Strain normal to the plane of CuAg2Sn (Pmm2) versus biaxial strain in the (001) plane: search for a target value

Target: a strain normal to the plane of 1.5 % for CuAg2Sn (Pmm2), within 0.3 %. The biaxial strain in the (001) plane is varied, and each run is calculated with MACE-MPA-0 in MACE. The available settings are limited to -2, -1, +1 and +2 %.

At −2 %, the first run yields 2.9 %. The current value is too high, and a crystal that is stretched in a plane usually gets thinner across it. The search therefore moves to +1 %, which yields −1.3 %.

A straight line through the two latest results meets the target near −1.0 %, so −1 % is run next. It gives 1.4 %. This satisfies the target within tolerance, and the search ends.